Exercise: tuning the minimum direct gap of SrClF (P4/nmm) through the biaxial strain in the (001) plane

Exercise: find the biaxial strain in the (001) plane for which the minimum direct gap of SrClF (P4/nmm) equals 6.12 eV to within 0.01 eV. We use revPBE, as implemented in GPAW. The crystal structures were relaxed beforehand with PBEsol. Only the settings -2.4, -1.2, 0, +1.2 and +2.4 % are available for the calculations.

Step 1: run at 0 %. The value is 6.07 eV. That is too low. A single point does not show the trend. A run at +2.4 % gives 6.17 eV. From the last two points, a straight line predicts the target at roughly +1.2 %. We choose +1.2 %, which is closest. The result is 6.12 eV. This is within the tolerance. The search ends here.